Searching crystals of space group P2_1/m for a given band gap

In this exercise I search 10 crystals of space group P2_1/m for a band gap of 5.7 eV, within 0.2 eV, calculating one candidate at a time with r2SCAN in GPAW. The crystal structures come from an earlier relaxation with PBEsol. The mean atomic mass of each candidate is already known and listed below.

<table>
<tr><th>candidate</th><th>mean atomic mass (u)</th></tr>
<tr><td>PtTeSe</td><td>133.9</td></tr>
<tr><td>BaSeO3</td><td>52.9</td></tr>
<tr><td>HfTiO4</td><td>48.4</td></tr>
<tr><td>TiMoS3</td><td>48.0</td></tr>
<tr><td>BaNiPdAs2</td><td>90.5</td></tr>
<tr><td>TaWMo2N2</td><td>97.5</td></tr>
<tr><td>Li2H4BrClO2</td><td>16.5</td></tr>
<tr><td>BaSO3</td><td>43.5</td></tr>
<tr><td>VCo2NiSi2</td><td>47.3</td></tr>
<tr><td>HfSnO4</td><td>60.2</td></tr>
</table>

For crystals of space group P2_1/m, a higher mean atomic mass has mostly gone with a smaller band gap in earlier results, and this guides my choice.

I begin the search with BaSO3 and obtain 4.8 eV.

The result is below the target. I therefore choose Li2H4BrClO2, with a lower mean atomic mass of 16.5 u, and get 5.8 eV.

It matches the target of 5.7 eV within the tolerance, so this is the crystal I was looking for.